The task is to find, among 9 crystals that contain germanium, one whose band gap is 2.13 eV, within 0.20 eV. I calculate candidates one by one with TPSS in VASP 6.6.1. For the structures, I rely on relaxations done with PBE before the present calculations. Each candidate's mean atomic mass, already known beforehand, is in the table below.

```
candidate   structure  mean atomic mass (u)
CaAl2GeC         P3m1                    36
GePb            I-4m2                   140
ZrTiGe4O12         C2                    35
HfNiGe         P4/nmm                   103
Ge3N4            P31c                    39
SiGeO4           P2_1                    27
Si3GeO8          C2/m                    24
NiPdGe         P4/nmm                    79
ZrGeO4         P2_1/m                    38
```

Among crystals that contain germanium, a higher mean atomic mass mostly goes with a smaller band gap, according to earlier results. That guides which candidate I try. SiGeO4 goes first, at 4.05 eV. Since the result lies above the target, I pick NiPdGe, whose mean atomic mass is higher at 79 u. It gives 0.00 eV. Going by a straight line through the last two results, the target lies near a mean atomic mass of 52 u. The closest remaining candidate is Ge3N4, at 39 u, which gives 2.01 eV. This meets the target 2.13 eV within the tolerance, and the search ends with this crystal.